The search covers 8 crystals of space group C2/m, with the aim of finding a volume per atom of 14.3 Å³ (tolerance 0.3 Å³). Candidates were calculated one after another with r2SCAN in VASP.

Each candidate is listed below with its mean atomic mass, which was available before the search.

| candidate | mean atomic mass (u) |
|---|---|
| Y2Sc2AlN5 | 36.47 |
| Sr2SO5 | 35.91 |
| Ta2NbAl9 | 58.14 |
| CaV2O6 | 26.44 |
| LaZrAl8 | 44.60 |
| RbSb2 | 109.66 |
| YCN | 38.31 |
| NaLiCO3 | 14.99 |

The choice of candidates relied on earlier results for crystals of space group C2/m, in which the volume per atom is mostly larger where the mean atomic mass is higher. The calculation for Sr2SO5, taken first, yields 15.4 Å³. Since the value exceeds the target, CaV2O6 was taken next because of its lower mean atomic mass of 26.44 u. The result is 14.2 Å³. This crystal meets the criterion, and the search stops here.